The objective is to find, among 11 films that contain titanium, a crystal whose surface energy is 0.569 J/m² within 0.050 J/m². Each candidate is calculated separately with PBE in CP2K.

Values of the mean nearest-neighbour distance from earlier calculations are available for all candidates and are tabulated below.

```
candidate	crystal structure	film	mean nearest-neighbour distance (Å)
TiN(001)	rock salt	8.4 Å	2.052
ZrTi2(10-10)	P6/mmm	16.1 Å	2.775
Ti2N(001)	I4_1/amd	8.8 Å	2.063
TiO2(100)	P4_2/mnm	13.9 Å	1.874
TiVSi4(010)	Amm2	6.9 Å	2.454
Ti2CN(110)	P4/mmm	8.5 Å	2.076
CaTi2O5(010)	Pmmn	17.6 Å	1.892
TiSi2(010)	Immm	8.5 Å	2.606
LuTiN2(110)	P4/mmm	6.7 Å	2.162
HfTi2N3(001)	Immm	4.6 Å	2.119
Ti3In(0001)	P6_3/mmc	9.5 Å	2.812
```

Earlier results for films that contain titanium show that those with a larger mean nearest-neighbour distance mostly have a higher surface energy. This guides the choice of the next candidate.

1. The first candidate is HfTi2N3(001), whose surface energy comes out as 2.786 J/m².
2. The result lies above the target, so TiO2(100) is taken next because of its smaller mean nearest-neighbour distance of 1.874 Å. It gives 0.595 J/m².

This crystal matches the target of 0.569 J/m² within the tolerance. The search ends after two runs.